## Step by step: reaching a chosen mean nearest-neighbour distance in Ti2O3 (R-3c) by changing the biaxial strain in the (0001) plane

Our question is simple to state: what biaxial strain in the (0001) plane brings the mean nearest-neighbour distance of Ti2O3 (R-3c) to 2.032 Å, to within 0.001 Å? Calculations with PET-OMat-S in UPET 0.3.1 will tell us. Runs are available at 0, +1, +2 and +3 % and at no other settings.

We start at +3 % and get 2.048 Å.

Our current value is too high. Because stretching a crystal usually moves its atoms apart, the next run uses +2 %, and the result is 2.040 Å.

From a linear estimate through the last two runs we get about +1.0 %, so we run at the nearest available setting, +1 %. It gives 2.033 Å.

This is within the tolerance of the target, so the search ends here after three runs.